At which biaxial strain in the (010) plane does the minimum direct gap of ZrHfN2O (Cm) reach 1.91 eV, within 0.01 eV? We answer this with calculations using PBEsol in Quantum ESPRESSO. The available settings are 0, +1.5, +3 and +4.5 %, and runs can only be done at these values.

At 0 %, the first calculation gives 2.02 eV.

Here is what we know so far: the first run used the end of the range, and its value is too high. The remaining settings all lie on one side of it. Trying +3 % next, we get 1.92 eV.

This falls within the tolerance, so the search is finished.